The aim is to find, among 11 crystals of the Cu3Au type, one with a bulk modulus of 110.4 GPa, within 3.0 GPa. We calculate the bulk modulus for one candidate at a time with EAM in LAMMPS 22 Jul 2025. Earlier calculations have already provided the mean nearest-neighbour distance for all candidates. They are:

```
candidate  mean nearest-neighbour distance (Å)
MgZr3                                    3.170
Al3Ag                                    2.869
Co3Cu                                    2.518
FeAg3                                    2.828
Al3Cu                                    2.802
Co3Au                                    2.613
AgAu3                                    2.875
NiAg3                                    2.820
TiAg3                                    2.903
NiPt3                                    2.697
Co3Ag                                    2.632
```

Earlier results for crystals of the Cu3Au type show that those with a larger mean nearest-neighbour distance mostly have a lower bulk modulus. This helps decide which candidate to try next. The first candidate is Co3Au, with a bulk modulus of 173.7 GPa. The result is above the target, so the next candidate should have a larger mean nearest-neighbour distance. FeAg3, with 2.828 Å, comes out at 131.7 GPa. Going by a linear estimate through the last two results, the target needs a mean nearest-neighbour distance of about 2.937 Å. Next is TiAg3, closest at 2.903 Å, which gives 109.4 GPa. That matches the target of 110.4 GPa, so the search ends here.